Which of 10 crystals that contain niobium has a formation energy of -1.01 eV/atom, within 0.07 eV/atom? We calculate the formation energy for one candidate at a time. Each run uses LDA in Quantum ESPRESSO.

The volume per atom of each candidate was calculated earlier. The next table gives these values.

| candidate | structure | volume per atom (Å³) |
|---|---|---|
| NbN | wurtzite | 12.649 |
| NbVN2 | P-6m2 | 9.374 |
| NbN | zinc blende | 12.933 |
| K2TaNbO6 | Fm-3m | 12.369 |
| Ti4NbN5 | R-3m | 9.343 |
| TaNbSi2 | P4/mmm | 16.232 |
| TaNbVN3 | P3m1 | 9.755 |
| K2Li8TaNbO10 | P1 | 10.279 |
| ScNbCo2Sb2 | R3m | 16.996 |
| NbMoN2 | Pmm2 | 10.085 |

Earlier results for crystals that contain niobium show a trend. Those with a larger volume per atom mostly have a higher formation energy. We use this to choose the next candidate. We begin with ScNbCo2Sb2, which gives -0.70 eV/atom. The result is above the target. The next candidate should have a smaller volume per atom. We take TaNbSi2, whose volume per atom is 16.232 Å³. It gives -0.17 eV/atom. The result for TaNbSi2 moved away from the target. This goes against the rule of thumb. So the volume per atom is not all that counts. We continue the search. We are above the target. Next is NbN (zinc blende), with a smaller volume per atom of 12.933 Å³. Its result is -1.06 eV/atom. The tolerance is met. We have found the crystal we were looking for.